### Setting the volume per atom of HfVO4 (Cmmm) by adjusting the biaxial strain in the (001) plane

The task is to find the biaxial strain in the (001) plane at which HfVO4 (Cmmm) has a volume per atom of 10.829 Å³, to within 0.040 Å³. The volume per atom is calculated with PBEsol in VASP. Only the settings -3, -1.5, 0, +1.5 and +3 % are available for the runs, so the answer has to be one of these.

Starting at 0 %, we obtain 11.040 Å³. The value so far is too high. Since stretching a crystal usually gives it more volume, the next setting to try is −3 %, which gives 10.658 Å³. From a straight line through the two latest points, the target should be near −1.7 %. At −1.5 %, the nearest possible setting, we get 10.845 Å³. The search is therefore complete after three runs, with the result within the tolerance.